**Selection from crystals of space group Cm on the basis of longitudinal speed of sound**

Which of 8 crystals of space group Cm has a longitudinal speed of sound of 3.7 km/s, within 0.1 km/s, was determined by calculating the longitudinal speed of sound of the candidates one by one with PET-OMAD-S in UPET.

The following table gives the known mean atomic mass for each candidate.

| candidate | mean atomic mass (u) |
|---|---|
| Al2Ga2SbN3 | 45 |
| Cu2HgSnTeSeS2 | 90 |
| Sc5AlN6 | 28 |
| Al3Ga3Sb5P | 77 |
| Nb4As3P | 78 |
| BiSb3Te4S2 | 115 |
| LiGaSeS | 47 |
| Si9Ge2Sn | 43 |

Earlier results for crystals of space group Cm show that those with a higher mean atomic mass mostly have a lower longitudinal speed of sound. This trend was used to guide the choice of candidates.

1. Initially, Al2Ga2SbN3 was calculated, and its longitudinal speed of sound was found to be 5.5 km/s.
2. Since the value exceeded the target, Nb4As3P, with a higher mean atomic mass of 78 u, was calculated next, yielding 5.9 km/s.
3. With Nb4As3P, the result departed from the target despite the rule of thumb, so the mean atomic mass is evidently not decisive on its own. The search was then continued. Since the value exceeded the target, BiSb3Te4S2, with a higher mean atomic mass of 115 u, was calculated next, yielding 2.7 km/s.
4. The result lay below the target. Accordingly, a candidate with a lower mean atomic mass was selected, namely Cu2HgSnTeSeS2 (90 u), which gave 3.7 km/s.

This crystal matches the target of 3.7 km/s within the tolerance and was accordingly taken as the result of the search.